Our question concerns GaIn5N6 (P3m1): which strain along [0001] under uniaxial stress yields a volume per atom of 14.97 Å³ within 0.02 Å³? We proceed by running PBEsol calculations in VASP. Since calculations could be done at -2.4, -1.2, 0, +1.2 and +2.4 % only, the question must be answered among these values.

At 0 %, the starting point, the result is 14.82 Å³.

With the value too low, the relevant fact is that stretching a crystal usually gives it more volume. Accordingly the next run uses +1.2 %, giving 14.90 Å³.

A linear estimate based on the last two results gives about +2.3 %. The closest setting available is +2.4 %, and there the result is 14.98 Å³.

We have thus reached 14.97 Å³ within the tolerance, and the search finishes here.